The question here is at which biaxial strain in the (100) plane the mean nearest-neighbour distance of Al3In2P5 (Imm2) reaches 2.3519 Å, within 0.0030 Å. We answer it with PET-OMAD-S+D3(BJ) calculations in UPET. The available settings are -2, -1, 0, +1 and +2 %, and no others can be run.

Starting at 0 %, we get 2.3762 Å. The value so far is too high. Since stretching a crystal usually moves its atoms apart, the next setting to try is -1 %, and it gives 2.3636 Å. A straight line through the last two runs reaches the target at about -1.9 %. The nearest available setting is -2 %, which gives 2.3517 Å. The target of 2.3519 Å is met within the tolerance, and the search ends here.